The aim is the share of La replaced by Y that brings the density of LaTeO (Cmce) to 6.41 g/cm³, within 0.02 g/cm³. Calculations with r2SCAN in VASP answer this. Calculations are available only at 0, 25, 50, 75 and 100 %.

Starting at 25 %, the result is 6.49 g/cm³.

The value is too high. Since a single run gives no direction, a second run follows at 0 %, giving 6.59 g/cm³.

From a straight line through the last two results, the target lies at about 45 %. We run at 50 %, the nearest setting available, and obtain 6.40 g/cm³.

The result matches the target of 6.41 g/cm³ within tolerance, and no further runs are needed.